**Biaxial strain in the (0001) plane as a control on the mean nearest-neighbour distance of MgCd2Te2Se (P3m1)**

This search targets a mean nearest-neighbour distance of 2.746 Å, within 0.002 Å, for MgCd2Te2Se (P3m1). The variable is the biaxial strain in the (0001) plane, and PBE calculations in VASP supply each value. We restrict the runs to -1, 0, +1 and +2 %, and no intermediate settings are computed.

At 0 %, the first calculation yields 2.732 Å. The search now has a value that is too low. Because stretching a crystal usually moves its atoms apart, it turns to +1 %, and this run produces 2.742 Å. The last step helps but does not reach the target. Moving on to +2 % yields 2.752 Å. The search ends without a match. Settings +1 % and +2 % bracket the target of 2.746 Å, yet both miss it by more than the tolerance. The nearer result belongs to +1 %, at 2.742 Å, and a straight line through the two results crosses the target at about +1.4 %.

The runs discussed above appear in order in the following table.

```
strain (%)  mean nearest-neighbour distance (Å)
0                                         2.732
1                                         2.742
2                                         2.752
```